The task is to find, among 11 crystals of space group Cm, a crystal with a volume per atom of 25.743 Å³ within 0.600 Å³. We calculate one candidate after another with PBEsol, using Quantum ESPRESSO 7.5. The following table gives the mean atomic mass for each candidate, which is known before the search.

| candidate | mean atomic mass (u) |
|---|---|
| CoNi2Cu3 | 61.2 |
| Mg6BiSb3 | 72.0 |
| NaLiAlCoO4 | 22.5 |
| Mn2MoSiO7 | 31.4 |
| MnCdSe2 | 81.3 |
| Al5InN6 | 27.8 |
| YAl3N4 | 28.2 |
| Ta3NbO5 | 79.5 |
| Al3Ga3As2P4 | 47.0 |
| WMoBiP3 | 96.9 |
| AlGa3In2As6 | 76.3 |

Earlier results for crystals of space group Cm show that those with a higher mean atomic mass mostly have a larger volume per atom. I use this to guide the choice.

We start with YAl3N4, whose volume per atom comes out at 12.185 Å³. Because the result is too low, we move to a higher mean atomic mass and choose MnCdSe2 (81.3 u). Its result is 25.763 Å³. That is close enough to 25.743 Å³, and the search ends with this crystal.